Among 9 crystals of space group I-4, we want the one that reaches a band gap of 0.881 eV, within 0.090 eV. We compute the band gap with PBEsol+D3(BJ) in GPAW, one crystal after another. The structures we start from come out of an earlier relaxation with PBEsol, not with the method used here. For each candidate, the mean atomic mass is already known. Here it is:

<table>
<tr><th>candidate</th><th>mean atomic mass (u)</th></tr>
<tr><td>Cu2ZnSnSe4</td><td>78.38</td></tr>
<tr><td>ZnCu2GeSe4</td><td>72.62</td></tr>
<tr><td>AlGaCdS4</td><td>48.19</td></tr>
<tr><td>GaCuHg2Te4</td><td>130.61</td></tr>
<tr><td>Mg2SiSnSb4</td><td>85.31</td></tr>
<tr><td>AlBiO4</td><td>49.99</td></tr>
<tr><td>ZnGa2S4</td><td>47.58</td></tr>
<tr><td>Mg2SiSnP4</td><td>39.91</td></tr>
<tr><td>MgZnSi2As4</td><td>55.69</td></tr>
</table>

For crystals of space group I-4, earlier results tell us something useful: when the mean atomic mass is higher, the band gap is mostly smaller. So we let the mean atomic mass steer the search.

We start with ZnCu2GeSe4, and its band gap comes out at 0.000 eV. Since we're below the target, we try ZnGa2S4, with its lower mean atomic mass of 47.58 u. It gives 2.372 eV. The linear estimate from our last two results points to a mean atomic mass of about 63.32 u. We take MgZnSi2As4, nearest at 55.69 u, and get 1.084 eV. So here is where the search ends. The results so far and the rule we follow put the mean atomic mass we want between 55.69 u and 72.62 u, but none of the untried candidates falls in that window. The closest we get is MgZnSi2As4's, at 1.084 eV.